Finding the biaxial strain in the (0001) plane that gives SiSn3O8 (R-3) its target minimum direct gap

This part of the work searches over biaxial strain in the (0001) plane for SiSn3O8 (R-3) until its minimum direct gap matches 1.252 eV to within 0.020 eV, using PBEsol calculations in VASP. For now, the set of settings we can run is limited to 0, +0.8, +1.6 and +2.4 %.

We started at +1.6 % and got 1.144 eV.
Too low so far. To see which way the value moves, we ran a second point at 0 % and got 1.358 eV.
Drawing a straight line through the last two results puts the target near +0.79 %. We ran the closest available setting, +0.8 %, and got 1.249 eV.
That is within the tolerance, so the search ends here after three runs.